The task is to find the number of layers that brings the ionisation energy of MgCl2 (CdI2 type) to 8.31 eV within 0.01 eV. I use rev-vdW-DF2 in VASP 6.6.1 for each run. For the calculations, I am limited to 1, 2, 3 and 4 layers.

Starting at 1 layer, I get 8.38 eV.

Starting from the extreme setting gave a value that is too high, so I move inward to 2 layers. The result is 8.31 eV.

The result lies within the tolerance, and I end the search.